We want to find the share of Si replaced by Ta at which SiGe (zinc blende) attains a mean nearest-neighbour distance of 2.4308 Å, to within 0.0060 Å. This is done with a series of calculations using BEEF-vdW in VASP. In answering it, we can draw only on calculations at 0, 25, 50, 75 and 100 %, the settings at which runs are possible.

At 75 %, the initial run gives a value of 2.4884 Å.

This is too high, and a single run does not tell us which way to move, so a second run is made at 50 %. It gives 2.4805 Å.

The previous step moved toward the target without reaching it. We therefore continue to 0 %, where the result is 2.4287 Å.

With this result inside the tolerance, the search stops, having taken three runs in total.

To close this part, the table below summarizes every run in the sequence in which it was carried out.

```
share replaced (%)  mean nearest-neighbour distance (Å)
75                                               2.4884
50                                               2.4805
0                                                2.4287
```